What we want is the pressure at which HfTi2SiO8 (Pmmm) has an effective hole mass of 2.16 mₑ, give or take 0.01 mₑ. To find it, we run r2SCAN calculations in VASP. Here the choice is fixed in advance: a run is possible at 0, 2.5, 5 and 7.5 GPa and at no other setting.

The first run, at 0 GPa, gives 2.29 mₑ. Look at where we started: an end of the range, and the value was already too high. Only one direction is left, so we go to 5 GPa, which gives 2.19 mₑ. From a linear estimate based on the last two runs, the target should be near 6.5 GPa, so the next run is at 7.5 GPa, the nearest available, giving 2.16 mₑ. This one meets the target, since 7.5 GPa gives 2.16 mₑ, and we needed three runs to get there.

Now lining up the runs in the order they were made gives the following table.

| pressure (GPa) | hole mass (mₑ) |
|---|---|
| 0 | 2.29 |
| 5 | 2.19 |
| 7.5 | 2.16 |